We ask at which biaxial strain in the (001) plane the strain normal to the plane of Si2GeO6 (C222) reaches 1.9 %, within 0.4 %, and answer this with PBEsol calculations in VASP 6.6.1. Runs are available at -3, -1.5, +1.5 and +3 % and at no other settings.

Our first calculation was done at −3 %. It yields 3.6 %.

The value so far is too high. Since a crystal that is stretched in a plane usually gets thinner across it, the next run moved to −1.5 %, which gave 1.8 %. This meets the target of 1.9 % within the tolerance, which concludes the search.